The question for this entry: which of 11 crystals of four elements has an effective electron mass of 0.18 mₑ, within 0.03 mₑ? We calculate the effective electron mass with PBEsol in VASP 6.6.1, one candidate at a time. From earlier calculations we already know the minimum direct gap of every candidate. Here they are:

| candidate | structure | minimum direct gap (eV) |
|---|---|---|
| Ca2HfSnO6 | Fm-3m | 3.679 |
| B2AsPO8 | I-4 | 4.838 |
| Zr2CdHgS6 | R32 | 1.165 |
| Al3Ga2As4P | I-4m2 | 1.121 |
| LiIn3As2Se2 | P-4m2 | 0.300 |
| YAl2InN4 | I-4 | 2.164 |
| Sc2AlInN4 | R-3m | 2.025 |
| LaY2ScO6 | P3m1 | 3.777 |
| SrPbSb4O12 | P-31m | 2.861 |
| YScAl4N6 | Cm | 2.693 |
| Zr3Hf3N4O6 | Cm | 2.945 |

Among crystals of four elements, a larger minimum direct gap mostly goes with a larger effective electron mass, according to earlier results. This tells us where to look first. The first candidate is Zr3Hf3N4O6. Its effective electron mass comes out as 0.99 mₑ. That is too high, so next we take a crystal with a smaller minimum direct gap: LiIn3As2Se2, whose minimum direct gap is 0.300 eV. It gives 0.04 mₑ. A linear estimate from the last two results points to a minimum direct gap of about 0.690 eV. The closest remaining candidate is Al3Ga2As4P, at 1.121 eV. It gives 0.14 mₑ. A straight line through the last two results puts the target at a minimum direct gap of about 1.449 eV. Of the candidates left, Zr2CdHgS6 comes nearest (1.165 eV), and it gives 0.39 mₑ. This search ended without a match. Going by the results so far and the rule that guided the search, the crystal we want should have a minimum direct gap between 1.121 eV and 1.165 eV, but none of the candidates we have not yet tried falls in that range. The closest we came was Al3Ga2As4P, at 0.14 mₑ.